At what biaxial strain in the (100) plane does the mean nearest-neighbour distance of Co3NiSi8 (C2/m) reach 2.2985 Å, to within 0.0010 Å? This question is addressed here by calculations with PBE in CP2K 2026.2. The set of settings at which calculations were possible is limited to -1.5, 0, +1.5 and +3 %.

At +1.5 %, the initial run yields 2.3201 Å.

The value obtained so far is too high. Since stretching a crystal usually moves its atoms apart, the next run uses 0 %, which gives 2.3142 Å.

The change was in the right direction but insufficient. Continuing in the same direction, a calculation at -1.5 % gives 2.2984 Å.

This value meets the target of 2.2985 Å within the tolerance, so no further runs are required.

An interpolation between the runs places the exact value of 2.2985 Å at approximately -1.49 %.